Question: at which pressure does the volume per atom of Au3Pd3Sn2 (Pmm2) reach 17.30 Å³, within 0.07 Å³? Calculations with PET-OMat-S in UPET 0.3.1 are used to answer it. The available settings are restricted to 0, 4, 8 and 12 GPa.

At 0 GPa, the first calculation yields 17.86 Å³. The current value is too high. Since pressure lowers the volume per atom, the next run moves to 8 GPa, which gives 16.87 Å³. The last two runs define a straight line that meets the target at about 4.5 GPa. At 4 GPa, the nearest setting available, the result is 17.33 Å³. With this result inside the tolerance of the target, the search is complete.